**Search over thickness of a film with (001) faces for a target surface energy in TiCoSi (Pnma)**

Goal: find the thickness of a film with (001) faces at which the surface energy of TiCoSi (Pnma) reaches 2.406 J/m², within 0.010 J/m². We run PBE calculations in VASP. The setup allows runs at 3.4, 6.9, 10.3 and 13.8 Å and at no other settings.

Starting point 13.8 Å. Result: 2.694 J/m². Since the first run already uses an extreme setting and its value is too high, the search can only move one way. 10.3 Å is next and gives 2.691 J/m².

Right direction, too short a step. The next run at 6.9 Å gives 2.669 J/m². The value moves toward the target but does not reach it, so we go further to 3.4 Å: 2.410 J/m². That is within the tolerance. The search takes four runs in total.

The following table collects the runs above in chronological order.

| thickness (Å) | surface energy (J/m²) |
|---|---|
| 13.8 | 2.694 |
| 10.3 | 2.691 |
| 6.9 | 2.669 |
| 3.4 | 2.410 |